CaTiO3 (cubic perovskite): setting change in volume per atom by pressure

At which pressure does CaTiO3 (cubic perovskite) reach a change in volume per atom of −5.7 %, within 0.3 %? Runs with rigid-ion Morse in LAMMPS answer this. Runs are possible only at 4, 8, 12 and 16 GPa.

Run 1: 4 GPa, result −2.1 %. Starting at an end of the range gave a value that was too high. That leaves settings on one side only. The next run uses 8 GPa and gives −4.0 %. A straight line through the last two runs reaches the target near 11.6 GPa. Nearest available setting 12 GPa gives −5.7 %. This result is close enough to −5.7 %, and the search ends.